The band gap of Na2TiMoO6 (R3) is to be brought to 1.818 eV, within 0.006 eV, by varying the biaxial strain in the (0001) plane. Each run is an LDA calculation in CP2K. Runs are possible only at the following settings: -3, -1.5, 0, +1.5 and +3 %.

Starting at +1.5 %, the result is 1.760 eV.

This is too low, and one run does not show which way to go. A second run at 0 % gives 1.781 eV.

A straight line through the last two runs reaches the target at about −2.6 %. The nearest available setting is −3 %, which gives 1.871 eV.

Drawing a straight line through the last two results puts the target near −1.2 %. The run at −1.5 %, the nearest setting, gives 1.821 eV.

This lies within the tolerance of the target, so no further run is needed. Total: four runs.

The runs above, listed in the order in which they were carried out:

| strain (%) | band gap (eV) |
|---|---|
| 1.5 | 1.760 |
| 0 | 1.781 |
| −3 | 1.871 |
| −1.5 | 1.821 |